# Setting the density of SrCaHfAlO6 (F-43m) by biaxial strain in the (001) plane

The aim is the biaxial strain in the (001) plane at which the density of SrCaHfAlO6 (F-43m) comes to 5.85 g/cm³, within 0.02 g/cm³. The runs use MACE-MPA-0 in MACE. Only the settings -4.5, -3, -1.5 and 0 % can be computed.

A first calculation at -4.5 % returns 6.07 g/cm³. The value so far is too high. Since stretching a crystal usually lowers its density, the next run uses -1.5 %, which gives 5.86 g/cm³. This matches the target within the tolerance. The search ends here, after two runs.